**Matching a wanted change in volume per atom within point defects in crystals that contain oxygen**

One candidate at a time, WC calculations in GPAW give the change in volume per atom of 10 point defects in crystals that contain oxygen, until one reaches 17.06 % within 0.70 %. For each candidate, the distance to the site's neighbours is already known from previous calculations:

```
candidate  crystal structure                                           defect  mean distance to neighbours (Å)
WO3                ReO3 type                                          16.7% N                             1.94
LiNbO2              P6_3/mmc                                           25% Se                             2.61
WO2                   rutile                                            25% N                             1.97
CsSbO3      cubic perovskite                                           25% Sn                             2.13
Y2O3                   P-3m1                                         11.1% As                             2.74
CdO                rock salt                                           25% In                             2.36
TaWO4                   Cmmm                                         12.5% Br                             2.60
ZnCdO2                  P3m1  25% N, −2.4% biaxial strain in the (0001) plane                             2.11
HfO2                P4_2/nmc                                            25% W                             2.04
HfMoCO                  P3m1                                           25% Nb                             2.28
```

Previous work on point defects in crystals that contain oxygen shows that their distances to the site's neighbours and changes in volume per atom mostly increase together, which guides the selection. We begin with HfO2 with 25% W. Its change in volume per atom comes out as −2.67 %. The result is below the target. We turn to Y2O3 with 11.1% As, whose distance to the site's neighbours is larger at 2.74 Å, and obtain 16.84 %. With a value this close to the target of 17.06 %, this crystal is the answer, found after two runs.